**Identifying a crystal with the required formation energy from among crystals of space group I4/mmm**

The task is to find which of 11 crystals of space group I4/mmm has a formation energy of −1.89 eV/atom, to within 0.09 eV/atom. The formation energy is calculated for one candidate at a time with r2SCAN in VASP.

Previous calculations provide the mean nearest-neighbour distance for each candidate, as follows.

| candidate | mean nearest-neighbour distance (Å) |
|---|---|
| InAu3Sb2 | 2.780 |
| NbPb2O4 | 2.143 |
| Mg3Sn2As2O2 | 2.440 |
| Sc2GaN3 | 2.149 |
| Sr2Ca2As2O | 2.637 |
| AlNi2 | 2.431 |
| Ba3In2O6 | 2.255 |
| TlAg2Se2 | 2.856 |
| Al8Co | 2.659 |
| BaIr2B2 | 2.391 |
| Ba4ZrTiSn2O12 | 2.207 |

Among crystals of space group I4/mmm, a larger mean nearest-neighbour distance has generally gone with a higher formation energy in earlier results, and the search is steered accordingly.

First candidate: AlNi2, giving a formation energy of −0.44 eV/atom.

Being too high, this points towards a smaller mean nearest-neighbour distance. The candidate NbPb2O4, with a mean nearest-neighbour distance of 2.143 Å, gives −1.88 eV/atom.

The target is met by NbPb2O4, at −1.88 eV/atom. The search took two runs.